Using the unnamed code at the r2SCAN level, we looked for a crystal among 12 films that contain silicon whose ionisation energy is 6.55 eV, within 0.08 eV, one calculation at a time.

Previous calculations provide the band gap for every candidate, listed below.

| candidate | crystal structure | film | band gap (eV) |
|---|---|---|---|
| Li2SiO3(110) | Cmc2_1 | 13.7 Å | 5.1 |
| SnSiO4(010) | Cmmm | 9.8 Å | 2.0 |
| Sc2TiSiO7(010) | Cm | 8.7 Å | 4.4 |
| Rb2SiI5Br(100) | I4mm | 11.8 Å | 0.7 |
| Cd2SiO4(010) | Pbam | 14.6 Å | 1.1 |
| Th5Si5Se4O16(110) | – | 13 Å, Se at the surface | 2.0 |
| Si4GeC(110) | P-1 | 13.8 Å | 0.2 |
| AlSiP3(001) | Pnma | 6.1 Å | 1.4 |
| Si2Ge3Sn(11-20) | P3m1 | 4.0 Å, H-capped | 2.3 |
| SiGeSnN4(010) | P2_1/m | 7.9 Å | 0.5 |
| Si2N2O(010) | Cmc2_1 | 5.5 Å | 3.2 |
| Si3Ge(100) | C2 | 6.7 Å, H-capped | 0.9 |

Earlier results for films that contain silicon suggest that the ionisation energy is mostly higher where the band gap is larger, and the search uses this as a guide.

For AlSiP3(001), the first candidate, the ionisation energy is 5.34 eV.

Since the value falls short, we chose Sc2TiSiO7(010), with a larger band gap of 4.4 eV, and obtained 6.60 eV.

This meets the target of 6.55 eV, so it is the crystal in question.